At which share of Mo replaced by Fe does the volume per atom of Mo (bcc) come to 11.40 Å³, within 0.20 Å³? This was determined from SevenNet-0 calculations in SevenNet. Only the settings 0, 25, 50, 75 and 100 % are accessible in the present set of runs.

A first calculation at 25 % results in 15.02 Å³.

This is too high. Since one run does not show which direction to take, a second run was made at 0 %, giving 15.89 Å³.

Going in the opposite direction, to 50 %, gives 13.27 Å³.

A straight line through the last two runs reaches the target at about 86 %. The nearest available setting, 75 %, gives 12.31 Å³.

Linear estimation from the last two results places the target near 99 %, so we ran 100 %, which yields 11.52 Å³.

The result agrees with the target of 11.40 Å³ within the tolerance, so the search stopped here.